The question here is which of 12 crystals of space group R3m reaches a maximum zone-centre phonon frequency without LO shift of 722 cm⁻¹, give or take 20 cm⁻¹. We calculated the maximum zone-centre phonon frequency without LO shift one candidate at a time, using PET-OMAD-S in UPET 0.3.1.

For every candidate the mean atomic mass is already known, and we list it here.

```
candidate     mean atomic mass (u)
ScAl2InN4                       34
Al4In3Sb4As3                    83
LuScPt2Bi2                     171
AlIn4Sb2As3                     95
GeSe                            76
TiTaVC2                         61
Si9Sn5                          60
ScAlSb2                         79
Hg5Te2Se3                      150
Ga8Bi2SbP5                      78
CdRuAsP                         80
HfTi3WC5                        57
```

Among crystals of space group R3m, earlier results show that a lower maximum zone-centre phonon frequency without LO shift is mostly found where the mean atomic mass is higher. This guided our choice.

For CdRuAsP, our first candidate, we get a maximum zone-centre phonon frequency without LO shift of 438 cm⁻¹. The result is too low. ScAl2InN4, with a mean atomic mass of 34 u, is a candidate with a lower mean atomic mass, and it gives 711 cm⁻¹. This matches 722 cm⁻¹ within the tolerance, so the search is over.